Determination of the biaxial strain in the (0001) plane at which SnS2 (CdI2 type) attains a specified maximum zone-centre phonon frequency without LO shift

At which biaxial strain in the (0001) plane does the maximum zone-centre phonon frequency without LO shift of SnS2 (CdI2 type) come to 327.05 cm⁻¹, to within 1.00 cm⁻¹? This is answered here by PBE+D3(BJ) calculations using VASP 6.6.1. Runs are limited to the following settings: 0, +1, +2 and +3 %.

A first calculation is made at 0 %, with the result 334.72 cm⁻¹.

At the outermost setting used in the first run, the value came out too high, which leaves only the settings on one side. Of these, +1 % is taken next and gives 326.92 cm⁻¹.

Agreement with the target within the tolerance is reached, and the search is closed, two runs having been made.